The search covers 10 crystals of space group R3m, looking for a band gap of 2.44 eV give or take 0.10 eV. Each candidate is calculated in turn, with r2SCAN in GPAW.

From earlier calculations, the candidates have the following values of formation energy.

```
candidate   formation energy (eV/atom)
KNbO3                           -2.808
RbS3Br                          -0.439
KNbS3                           -1.210
HfTaSiC                         -0.574
NbCu3Te3Se                      -0.435
KNbSe3                          -0.976
LuGe3H3O6                       -1.445
TaGe2Sb                          0.245
Ge2SnPb                          0.124
CdPbTe2                         -0.394
```

Earlier results suggest a rule for crystals of space group R3m. Those with a higher formation energy mostly show a smaller band gap, and the next candidate is picked accordingly.

First candidate: CdPbTe2. It gives 1.17 eV. Too low. The next candidate should have a lower formation energy, so LuGe3H3O6 (-1.445 eV/atom) is tried. It gives 2.39 eV. This is the crystal in question, and the search ends.